# Picking a crystal by its effective hole mass from crystals that contain gallium

In this exercise I search 14 crystals that contain gallium for an effective hole mass of 0.96 mₑ, within 0.03 mₑ, calculating one candidate at a time with PBE+D3(BJ) in VASP 6.6.1. Here is the minimum direct gap of each candidate, as known from previous calculations.

| candidate | minimum direct gap (eV) |
|---|---|
| Ga2TeSe (P6_3mc) | 0.3 |
| Ga4Se3S (Pm) | 1.0 |
| Ga2In2Se3S (R3m) | 0.4 |
| AlGaSbAs (R3m) | 0.4 |
| Ga5InTe5Se (Cm) | 0.5 |
| Ga2InSe2S (Cm) | 0.8 |
| Ga6In2TeSe7 (P3m1) | 0.4 |
| GaSbI3Cl3 (P3) | 1.8 |
| Ga3InSe4 (Cm) | 0.6 |
| Ga8TeSe7 (P3m1) | 0.5 |
| Ga4Te2SeS (Cm) | 0.5 |
| GaBP2 (R3m) | 1.2 |
| GaIn2Se3 (C2/m) | 1.0 |
| GaAgH4O4 (P2/m) | 1.0 |

I choose the candidates using a trend from earlier results: among crystals that contain gallium, the effective hole mass is mostly larger where the minimum direct gap is larger.

The first candidate is AlGaSbAs, and its effective hole mass comes out as 0.12 mₑ.

Too low. The next candidate should have a larger minimum direct gap, so I pick Ga4Se3S (1.0 eV), which gives 0.26 mₑ.

I need a higher value, so I go to a crystal with a larger minimum direct gap. For GaBP2, with 1.2 eV, I get 0.27 mₑ.

This is too low, so I take a crystal with a larger minimum direct gap next: GaSbI3Cl3, whose minimum direct gap is 1.8 eV. It gives 0.97 mₑ.

It matches the target of 0.96 mₑ within the tolerance, so this is the crystal I was looking for.